To find the share of Zr replaced by Nb at which Zr3Mn8Al (P3m1) had a lattice parameter a of 4.78 Å, within 0.01 Å, a series of SevenNet-0 calculations was run in SevenNet 0.13.0. The calculations were restricted to the settings 0, 33.3, 66.7 and 100 %, and no other values were accessible.

A first run was made at 0 % and gave 4.86 Å. At the outermost setting the value was too high. This left the settings on one side only, and of these 66.7 % was taken next. It gave 4.82 Å. Since the last step had not gone far enough, the search continued in the same direction to 100 %, which gave 4.78 Å. The search was therefore finished, having reached 4.78 Å within the tolerance.